Question: at which biaxial strain in the (0001) plane does the mean nearest-neighbour distance of Cd2SeS (P3m1) reach 2.6100 Å, within 0.0009 Å? Calculations with SevenNet-l3i5 in SevenNet answer it. The calculations can be done at 0, +0.75, +1.5 and +2.25 % and at no other setting.

The search begins at 0 %, with a result of 2.6037 Å. Because stretching a crystal usually moves its atoms apart and the current value is too low, the next setting to try is +1.5 %. This yields 2.6158 Å. Draw a straight line through the last two results. It meets the target at roughly +0.78 %. Next run: +0.75 %, giving 2.6097 Å. At +0.75 %, 2.6097 Å. The target of 2.6100 Å is reached.

Below is every run from the text above, in the order of calculation.

```
strain (%)  mean nearest-neighbour distance (Å)
0                                        2.6037
1.5                                      2.6158
0.75                                     2.6097
```